# Finding the strain along [0001] under uniaxial stress that gives YScAlN3 (P3m1) its target density

At which strain along [0001] under uniaxial stress does the density of YScAlN3 (P3m1) hit 4.962 g/cm³, within 0.006 g/cm³? We find out by running PBEsol calculations in VASP. Keep in mind that the calculations can only be done at -2, -1, 0, +1 and +2 %.

We start at 0 % and get 4.992 g/cm³. So far the result is too high. We know that stretching a crystal usually lowers its density, so that points to +1 % as the next setting. It gives 4.961 g/cm³. The search ends here, since this is within the tolerance. Total: two runs. An interpolation between the runs gives about +0.97 % as the setting for exactly 4.962 g/cm³.